## Screening of crystals that contain selenium for a given density of states at the Fermi level

Calculations with PBE+D3(BJ) in the unnamed plane-wave code are made for one candidate at a time to find which of 9 crystals that contain selenium has a density of states at the Fermi level of 1.343 states/eV per atom to within 0.010 states/eV per atom.

Table of volumes per atom for all candidates, taken from earlier calculations:

| candidate | volume per atom (Å³) |
|---|---|
| VWSe2S2 (P3m1) | 18.2 |
| ReMoSe2S2 (P3m1) | 18.2 |
| NbWSe2S2 (P3m1) | 19.2 |
| PtSe2 (P6_3/mmc) | 20.2 |
| HfSnSe4 (P2/m) | 25.2 |
| ZrSnSe4 (P2/m) | 25.2 |
| Ta2SeO3 (P3m1) | 14.3 |
| GaSbTeSe2 (R3m) | 25.2 |
| TaWSe2S2 (P3m1) | 19.3 |

In earlier results for crystals that contain selenium, volumes per atom and densities of states at the Fermi level mostly moved in opposite directions: a larger volume per atom, a lower density of states at the Fermi level. This trend guides the selection here.

First candidate: TaWSe2S2. Calculated density of states at the Fermi level: 0.486 states/eV per atom.

Below target. The next candidate, Ta2SeO3, has a smaller volume per atom of 14.3 Å³ and returns 1.348 states/eV per atom.

That matches the target of 1.343 states/eV per atom, so this crystal is the one sought. The search is complete after two runs.